Task: find the strain along [100] under uniaxial stress at which the density of Nb3Al2Mo3 (Pmm2) reached 7.92 g/cm³, within 0.01 g/cm³. Calculations were run with r2SCAN in VASP 6.6.1. Runs were possible only at -0.8, 0, +0.8 and +1.6 %.

The first run, at 0 %, gave 7.95 g/cm³.
Since the value was too high and stretching a crystal usually lowers its density, the setting was moved to +1.6 %. That run gave 7.88 g/cm³.
A linear estimate placed the target at about +0.69 %. The run was made at +0.8 % instead, as the nearest possible setting, and gave 7.92 g/cm³.
The search ended here, since the result was inside the tolerance. Total: three runs.